We want the transverse strain of CdTe (zinc blende) to be -0.6 %, within 0.1 %. The question is which strain along [001] under uniaxial stress gives this. Calculations with PBE in GPAW 26.7.0 answer it. A calculation is possible at -1.6, -0.8, +0.8 and +1.6 %, but at no other setting.

First, a run at -0.8 %. This gives 0.3 %. We have a value that is too high. It is known that a crystal that is stretched in one direction usually shrinks across it. This points to +0.8 % as the next setting. That run gives -0.3 %. A straight line through the last two runs reaches the target at about +1.60 %. The nearest setting available is +1.6 %. It gives -0.6 %. That is within the tolerance, and no further run is needed.